For YGa3 (Cu3Au type), a mean nearest-neighbour distance of 2.9167 Å is wanted, within 0.0020 Å. The thickness of a film with (111) faces that gives it is found from PET-OMAD-S calculations in UPET. Runs are possible only at 7.3, 9.7, 12.2 and 14.6 Å.

First, 12.2 Å is tried. It gives 2.9078 Å.

The value is too low. Which way to go cannot be told from one run. A second run at 14.6 Å gives 2.9154 Å.

With this, the tolerance is met after two runs. No further runs are made.